Selecting from zirconium-doped crystals by their maximum gap near the Fermi level

Using r2SCAN+D3(BJ)-ATM in the unnamed code, we calculate the maximum gap near the Fermi level of 14 zirconium-doped crystals one at a time until one comes to 4.15 eV, within 0.20 eV. The table below gives the distance to the site's neighbours for each candidate, as obtained in earlier calculations.

| candidate | crystal structure | defect | mean distance to neighbours (Å) |
|---|---|---|---|
| Ga2O3 | C2/m | Zr-doped, cell of 30 atoms | 1.965 |
| Na3VO4 | I-42m | Zr-doped, cell of 32 atoms | 1.962 |
| ScPtSb | half-Heusler | Zr-doped, cell of 48 atoms | 2.717 |
| In5AgSe4S4 | P-42m | Zr-doped, cell of 28 atoms | 2.497 |
| Cu2ZnSnSe4 | I-4 | Zr-doped, cell of 40 atoms | 2.555 |
| ThPtSn | half-Heusler | Zr-doped, cell of 24 atoms | 2.782 |
| YS2 | C2/m | Zr-doped, cell of 24 atoms | 2.693 |
| InAs | zinc blende | Zr-doped, cell of 54 atoms | 2.618 |
| HfS3 | P2_1/m | Zr-doped, cell of 48 atoms | 2.638 |
| SnSe2 | CdI2 type | Zr-doped, cell of 27 atoms | 2.718 |
| Mg2TaN3 | C2/m | Zr-doped, cell of 36 atoms | 2.181 |
| Nb2O5 | C2/c | Zr-doped, cell of 28 atoms | 2.097 |
| HfTi2Pt4Sb4 | I-42m | Zr-doped, cell of 44 atoms | 2.704 |
| LaY3O6 | P3m1 | Zr-doped, cell of 40 atoms | 2.136 |

Previous results for zirconium-doped crystals point to a simple trend, in which those with a larger distance to the site's neighbours mostly have a smaller maximum gap near the Fermi level. The choice of candidates follows this trend. For the first candidate, Zr-doped HfS3, the calculation gives 1.45 eV. To bring the result up, we choose Zr-doped Ga2O3, whose distance to the site's neighbours is smaller at 1.965 Å. The calculation gives 2.96 eV. Since this falls short, the next candidate should have a smaller distance to the site's neighbours. We take Zr-doped Na3VO4, with 1.962 Å, and get 4.21 eV. So this is the crystal in question, and no further candidates need to be checked.